Tuning the elastic constant C44 of C (P6_3/mmc) by pressure

At which pressure does C (P6_3/mmc) have an elastic constant C44 of 7.96 GPa? Tolerance 0.40 GPa. Runs use rev-vdW-DF2 in Quantum ESPRESSO. Settings are limited to 0, 2, 4 and 8 GPa. Other values cannot be run.

Initial setting 0 GPa. Got 5.58 GPa. Too low at the first run, which sat at the edge of the settings. So we can only go one way. The next run uses 4 GPa. Result: 10.23 GPa. By a straight line through the last two points, the target lies at about 2.0 GPa. The run at 2 GPa, the closest setting available, gives 7.99 GPa. Close enough to 7.96 GPa. Search done after three runs.